This entry tracks the search for the biaxial strain in the (001) plane that brings the in-plane stress of Zn3HgS4 (P-4m2) to −0.89 GPa, within 0.20 GPa, using Stillinger-Weber calculations in LAMMPS 22 Jul 2025. Keep in mind that results exist only at -2.4, -1.2, +1.2 and +2.4 %.

Starting at −2.4 %, we get −1.74 GPa. So far the result is too low. We know that more stretching needs more tensile stress, so the search moves to −1.2 %. That run gives −0.93 GPa. That counts as a match for the target, and the search ends here after two runs.